## Solution: tuning the volume per atom of Ca2AuN (Heusler) through the pressure

Here I determine the pressure at which Ca2AuN (Heusler) reaches a volume per atom of 18.734 Å³, within 0.100 Å³, by calculation with MACE-MPA-0 in MACE. Runs are only possible at 0, 2.5, 5, 7.5 and 10 GPa.

The first run, at 0 GPa, gives 20.023 Å³.

The result is too high. I know that pressure lowers the volume per atom, so the next setting is 2.5 GPa. It gives 19.264 Å³.

A straight line through the last two runs reaches the target at about 4.2 GPa. The nearest available setting is 5 GPa, which gives 18.673 Å³.

That is close enough to the target of 18.734 Å³, and I stop.